Target: an effective hole mass of 0.17 mₑ, within 0.04 mₑ. Candidates: 12 single layers. Each is calculated in turn with LDA in CP2K.

The following table gives the minimum direct gap of the candidates. These values come from earlier calculations.

```
candidate	minimum direct gap (eV)
Bi2Se3	1.239
GaSbSe3	1.154
InS	2.002
InI3	1.831
InBr3	3.035
Bi2Sb2Te5S	0.943
TiGeO3	1.940
In4TeSeS2	1.331
SbI3	2.268
Sc2TeSeS	1.230
ZnSnSe2	1.266
Ti2BrN2Cl	0.497
```

Earlier results cover single layers. Within this group, the effective hole mass is mostly larger when the minimum direct gap is larger. This trend guides the next choice. The first calculation is for Bi2Se3. The result is 0.61 mₑ. Too high. The next pick is Bi2Sb2Te5S, whose minimum direct gap is smaller, at 0.943 eV. It gives 0.42 mₑ. The last two results define a straight line. It reaches the target near a minimum direct gap of 0.554 eV. Ti2BrN2Cl is the nearest candidate left, at 0.497 eV. It gives 0.17 mₑ. This is the crystal looked for. The search concludes.